### Screening crystals that contain silicon for a target density

We search 16 crystals that contain silicon for a density of 2.926 g/cm³, within 0.200 g/cm³, with one PBEsol calculation in VASP per candidate. The table gives the known mean atomic mass of each candidate.

| candidate | mean atomic mass (u) |
|---|---|
| HgSiSb2 (P4/mmm) | 118.05 |
| Si3SnC4 (Pm) | 31.38 |
| TiVSi2 (R-3m) | 38.74 |
| Si2GeSnC2 (Imm2) | 45.26 |
| ZrRu2Si2 (I4/mmm) | 69.91 |
| SiCO4 (P-3m1) | 17.35 |
| Ni5Ru2Si2Ge2 (P3m1) | 63.37 |
| Li2SiPb (P6_3/mmc) | 62.29 |
| TaSiGe (I4mm) | 93.89 |
| MgGa2SiAs4 (Ama2) | 61.44 |
| CoNi2Pt2Si4 (P3m1) | 75.42 |
| SiGe2Pb (R3m) | 95.14 |
| ZrTi2NbSi4 (Pm) | 49.03 |
| SiGe5SnC5 (Pm) | 47.50 |
| Ag2SiPbS4 (Aem2) | 72.41 |
| Ni2PdIrSi2Ge2 (Pm) | 77.18 |

For crystals that contain silicon, earlier results indicate that the density is mostly higher where the mean atomic mass is higher. This guides the choice.

We start with SiCO4, whose density comes out as 2.094 g/cm³. Too low. The next candidate has a higher mean atomic mass: Si3SnC4, at 31.38 u, gives 3.049 g/cm³. It is thus the crystal sought, identified after two runs.